# Matching a wanted work function within films that contain tin

I searched 12 films that contain tin for a work function of 4.52 eV, allowing 0.03 eV either way, calculating one candidate at a time with PBEsol in GPAW.

Here are the candidates with their mean nearest-neighbour distance, as found in earlier calculations:

```
candidate       crystal structure                     film  mean nearest-neighbour distance (Å)
Ag2PdSn(010)               P2_1/m                    4.7 Å                               2.7264
CuAgPdSn(100)              Pmn2_1                    4.5 Å                               2.6566
AuSn2(001)                 I4/mmm                   19.4 Å                               2.9758
Si2GeSnC2(100)               Imm2                    6.2 Å                               1.9942
TiFe2Sn(110)              Heusler                    6.3 Å                               2.5288
In2CdSn3(010)                   –  10 Å, Cd at the surface                               3.0543
Ni3Sn(0001)              P6_3/mmc                    4.2 Å                               2.4714
CoAg2Sn(100)               P4/nmm                    6.1 Å                               2.6019
Au3Sn8Sb4(001)                  –  10 Å, Sb at the surface                               2.7913
Pt2SnPb(10-10)                  –   7 Å, Pb at the surface                               2.6819
Si2Sn(110)                 I4/mmm                    7.1 Å                               2.6201
In3Sn2(001)                     –  11 Å, Sn at the surface                               3.2466
```

In my earlier results for films that contain tin, those with a larger mean nearest-neighbour distance mostly have a smaller work function. I used this to guide the choice, but only within films that contain tin.

First I calculated AuSn2(001) and got 4.39 eV. Too low. I picked Au3Sn8Sb4(001) next, with a smaller mean nearest-neighbour distance of 2.7913 Å, and obtained 4.29 eV. Against the rule of thumb, Au3Sn8Sb4(001) took the value further from the target. The mean nearest-neighbour distance evidently does not decide everything, but I continued the search. Since the result was too low, the next candidate needed a smaller mean nearest-neighbour distance. I chose TiFe2Sn(110), with 2.5288 Å, and got 4.51 eV. This crystal is the one I was looking for, so the search ends here.